The task was to find, by calculation with r2SCAN in the unnamed plane-wave code, the biaxial strain in the (001) plane at which Ag (fcc) has a c-axis product of resistivity and mean free path of 8.426 ×10⁻¹⁶ Ω m² within 0.009 ×10⁻¹⁶ Ω m². I should say that runs are possible at -1.5, -0.75, +0.75 and +1.5 % and at nothing in between.

I started at -1.5 %, which gave 8.377 ×10⁻¹⁶ Ω m². Next comes +0.75 %, with a result of 8.508 ×10⁻¹⁶ Ω m². The reason for this choice is that the first run, at an end of the available settings, gave a value that was too low, which leaves only one side open.

Drawing a straight line through the last two results puts the target at roughly -0.66 %. The closest setting I could use was -0.75 %, and it gave 8.425 ×10⁻¹⁶ Ω m². That meets the target within the tolerance, so there was no need to go further. In all, the search used three runs.